# Screening crystals that contain molybdenum for a target Sommerfeld coefficient

This search goes through 11 crystals that contain molybdenum, one at a time, until one shows a Sommerfeld coefficient of 2.34 mJ/(K²·mol of atoms) within 0.07 mJ/(K²·mol of atoms). Method: PBEsol+DMFT in w2dynamics. These calculations use structures previously relaxed with r2SCAN. The calculations assume a paramagnet at 600 K.

Earlier calculations give the maximum instantaneous d-shell moment of every candidate:

| candidate | structure | max. instantaneous moment of a d shell (μB) |
|---|---|---|
| MoGe2 | P6_222 | 1.7 |
| MoB | I4_1/amd | 1.7 |
| Ti3MoSi2 | Fmm2 | 1.8 |
| Nb3Mo | Cmcm | 1.8 |
| MoGe2 | I4/mmm | 1.7 |
| Pd2Mo | Immm | 1.8 |
| TaNb2MoC2 | P3m1 | 1.7 |
| V3Mo2 | R-3m | 1.9 |
| HfMoSi | Fmmm | 1.8 |
| MoSi2 | Cmcm | 1.7 |
| MoB | Cmcm | 1.7 |

For crystals that contain molybdenum, earlier calculations found a larger Sommerfeld coefficient mostly where the maximum instantaneous d-shell moment is larger. The next candidate is picked on that basis. First candidate: HfMoSi, with a Sommerfeld coefficient of 1.56 mJ/(K²·mol of atoms). That is below the target, so the next candidate should have a larger maximum instantaneous d-shell moment: V3Mo2, whose maximum instantaneous d-shell moment is 1.9 μB. It gives 2.30 mJ/(K²·mol of atoms). That matches the target of 2.34 mJ/(K²·mol of atoms) within the tolerance. Search done after two runs.